The task is to find the biaxial strain in the (100) plane that gives CdBiS2Cl (Pnma) a band gap of 1.995 eV, to within 0.010 eV. The runs use PBEsol in VASP. Calculations are available only at the following settings: -3, -2, -1 and 0 %.

Starting at 0 %, the run gives 1.914 eV.

The opening run took the outermost setting and fell short of the target. This leaves a single direction open. Moving to −2 % gives 2.019 eV.

With the target between the values at −2 % and 0 %, the setting −1 % is tried. It yields 1.968 eV.

Between the neighbouring settings −2 % and −1 % the result passes the target value of 1.995 eV, but neither lies within the tolerance. The best available setting is −2 %, which gives 2.019 eV. Interpolating linearly puts the target at about −1.5 %.

The following table summarises each of these runs in the order in which they were made.

\begin{tabular}{lr}
\hline
strain (\%) & band gap (eV) \\
\hline
0 & 1.914 \\
-2 & 2.019 \\
-1 & 1.968 \\
\hline
\end{tabular}